The task is to find the biaxial strain in the (001) plane that brings the minimum optical phonon frequency of BaZrO3 (cubic perovskite) to 90.36 cm⁻¹ within 2.00 cm⁻¹. I use PBE in VASP 6.6.1 for each run. Runs are only possible at -2.25, -1.5, -0.75 and 0 %.

The first run, at 0 %, gives 97.57 cm⁻¹.

Starting from the extreme setting gave a value that is too high, so I move inward to -1.5 %. The result is 87.00 cm⁻¹.

The straight line through the last two runs crosses the target at about -1.02 %. I therefore calculate at -0.75 %, the nearest setting, which yields 95.92 cm⁻¹.

The results for -1.5 % and -0.75 % lie on either side of the target of 90.36 cm⁻¹, and there is no setting between them. Neither is within the tolerance. The closer one is -1.5 %, with 87.00 cm⁻¹. By linear interpolation the target corresponds to about -1.22 %.